For AlGa2As2P (I-4m2), the strain along [100] under uniaxial stress is varied until the volume per atom reaches 21.96 Å³ within 0.01 Å³. All runs use PBEsol in VASP. Runs are available only at the following settings: -0.75, 0, +0.75 and +1.5 %.

A first calculation at 0 % gives 21.87 Å³. The current value is too low. Since stretching a crystal usually gives it more volume, the next run uses +0.75 %, which gives 21.95 Å³. The result matches the target 21.96 Å³ within the tolerance, so no further runs are needed.